**A chosen band gap for GaIn3O6 (R3), reached by varying the biaxial strain in the (0001) plane**

At which biaxial strain in the (0001) plane does the band gap of GaIn3O6 (R3) reach 0.82 eV, within 0.02 eV? Calculations with PBE in GPAW should answer this. Only a fixed set of settings can be run here: 0, +1, +2 and +3 %.

We start at 0 % and get 1.06 eV. We started at the end of the range, and the result came out too high. That leaves settings on one side only. Next is +2 %, which gives 0.82 eV. This meets the target, and we stop.